For Na2CO3 (P6_3/mmc), the share of Na replaced by Ag is sought at which the lattice parameter c equals 6.121 Å to within 0.010 Å. The runs were made in SIESTA with PBEsol+D3. Only the settings 0, 25, 50, 75 and 100 % are available for the runs.

A first run was made at 75 %, giving 6.559 Å. The result is too high. Since one run does not show which way to go, a second run was made at 50 %, giving 6.119 Å. As the target is reached within the tolerance, the search is stopped. Two runs were made in all. Interpolation between the runs places the exact value of 6.121 Å at about 50.1 %.